# Finding the strain along [001] under uniaxial stress that gives Ti2SiGe (Pmmm) a chosen volume per atom

In this search, the setting that changes is the strain along [001] under uniaxial stress, and the goal is a volume per atom of 14.391 Å³ for Ti2SiGe (Pmmm), within 0.009 Å³. All runs use LDA in CP2K. Only the following settings can be computed: -3, -2, -1 and 0 %.

A first calculation at 0 % yields 14.513 Å³.

The value so far is too high. Since stretching a crystal usually gives it more volume, the next setting to try is -2 %, on the side this points to. It gives 14.387 Å³.

The value now falls within the accepted range around the target, so the search is complete after two runs.